The question is at which pressure the lattice parameter a of AlB2N3 (Cm) reaches 4.5691 Å, within 0.0020 Å. I answered it with LDA calculations in CP2K. The only settings I can do runs at are 0, 3, 6 and 12 GPa.

My first run was at 6 GPa, which gives 4.5820 Å. The result so far is too high, and pressure usually shortens the lattice parameters. That points to 12 GPa, and the run there gave 4.5681 Å. That is within the tolerance, so I stopped there. I'd expect exactly 4.5691 Å at around 11.57 GPa, interpolating between the runs.